### Looking through crystals with the rock-salt structure for a target elastic constant C44

We look for a crystal among 13 crystals with the rock-salt structure whose elastic constant C44 is 19 GPa, within 4 GPa. The elastic constant C44 is calculated with SevenNet-l3i5, using SevenNet 0.13.0, for one candidate after the other.

For each candidate we already have the mean nearest-neighbour distance from previous calculations:

```
candidate  mean nearest-neighbour distance (Å)
ZrN                                     2.3073
YP                                      2.8388
GdSb                                    3.1351
VC                                      2.0807
YAs                                     2.9192
ZnO                                     2.1690
LuN                                     2.3775
ZnSe                                    2.6875
LaTe                                    3.2459
InN                                     2.3553
GaP                                     2.5514
ThN                                     2.5876
PbTe                                    3.2838
```

In earlier results for crystals with the rock-salt structure, the mean nearest-neighbour distance and the elastic constant C44 mostly move in opposite directions, so a larger mean nearest-neighbour distance points to a lower elastic constant C44. This guides the choice. A first calculation for ThN gives 59 GPa. Too high. The next choice is YAs, with a larger mean nearest-neighbour distance of 2.9192 Å, and it yields 29 GPa. From a linear estimate, a mean nearest-neighbour distance of about 3.0297 Å should hit the target. Of the remaining crystals, GdSb is closest at 3.1351 Å, and its result is 14 GPa. After three runs, the search ends without a match. From the results so far and the rule that guided the search, the crystal we are looking for should have a mean nearest-neighbour distance between 2.9192 Å and 3.1351 Å. However, none of the untried candidates falls in that range. The closest result was that of GdSb, at 14 GPa.